The task: find the pressure at which TaPtIrW (Pmm2) has a mean nearest-neighbour distance of 2.7407 Å, give or take 0.0020 Å. Calculations with r2SCAN, run in VASP 6.6.1, will answer it. In this tutorial, the only settings we can run are 0, 4, 8 and 12 GPa.

As a first run, we take 4 GPa. This gives 2.7510 Å.
So far the value is too high. Since pressure usually brings the atoms closer together, the next setting should lie on the side this points to, so we try 12 GPa. It gives 2.7314 Å.
Using a straight line through the two latest results, the estimate is about 8.2 GPa. The closest setting we can use is 8 GPa, and it yields 2.7410 Å.
We are now within the tolerance, which ends the search after three runs.

Here is a summary of all the runs, arranged in the order in which they were performed.

| pressure (GPa) | mean nearest-neighbour distance (Å) |
|---|---|
| 4 | 2.7510 |
| 12 | 2.7314 |
| 8 | 2.7410 |